The electron affinity was to come to 4.45 eV, within 0.10 eV, for one of 8 films with (100) faces. The candidates were calculated singly with rev-vdW-DF2 in VASP 6.6.1. These calculations used structures relaxed previously with PBE. For each candidate the band gap was known from earlier calculations, as listed in the following table.

```
candidate	crystal structure	film	band gap (eV)
HfO2(100)	P4_2/nmc	10.8 Å	3.63
In2SbAs(100)	Pmn2_1	6.8 Å	0.40
BaBrCl(100)	P4/nmm	4.9 Å	4.97
ZrHfO4(100)	Pmmn	7.2 Å	3.54
TiSnO4(100)	Cmmm	10.0 Å	0.93
TiO2(100)	C2/m	5.9 Å	3.23
SnSiO4(100)	Pmn2_1	9.0 Å	0.28
NbCuO3(100)	C2/m	10.2 Å	1.39
```

Among films with (100) faces, earlier results had shown that the electron affinity was mostly smaller where the band gap was larger. The candidates were picked with this in mind. SnSiO4(100) came first and gave an electron affinity of 6.30 eV. Being too high, the result pointed to a larger band gap. NbCuO3(100) (1.39 eV) was calculated next and gave 4.39 eV. The crystal sought had been found, after two runs.